The aim was to find the share of Zn replaced by Cd at which Mg2Zn3O5 (Cm) has a band gap of 1.1 eV, to within 0.1 eV, using PBEsol calculations in VASP. Calculations are available only at 0, 33.3, 66.7 and 100 %, so the answer is limited to these settings.

We started at 0 %, which gives 1.5 eV.

With the first run at an extreme setting giving too high a value, there was only one way to go, and 33.3 % was run next, giving 1.1 eV. That is close enough to the target, 1.1 eV, and the search stops here after two runs.